Searching among crystals of space group C2/m for a particular Fermi velocity

Which of 12 crystals of space group C2/m has a Fermi velocity of 1.931 ×10⁵ m/s, within 0.200 ×10⁵ m/s? I calculated the Fermi velocity with PBE in VASP, one candidate at a time. For each candidate, the volume per atom is known from earlier calculations. Here are the values.

```
candidate,volume per atom (Å³)
WN,11.920
TiNbMo2,16.382
Cd2PdPt,17.820
CoNi2Pt,12.277
FeAu3,16.703
Co2IrRu,12.624
PtIr,15.057
NiCu,11.363
NiAg2Hg,16.988
MnCo3,10.939
V2H,9.653
Ta2H,12.878
```

To pick the next candidate, I leaned on a pattern seen in earlier results for crystals of space group C2/m: where the volume per atom is larger, the Fermi velocity is mostly higher as well. I started with CoNi2Pt, which gives 2.522 ×10⁵ m/s. Since the value is too high, I chose NiCu, with a volume per atom of 11.363 Å³, which is smaller. The result is 2.367 ×10⁵ m/s. The value is too high, so the next candidate has a smaller volume per atom: MnCo3, at 10.939 Å³, giving 1.919 ×10⁵ m/s. So this is the crystal the search was meant to find.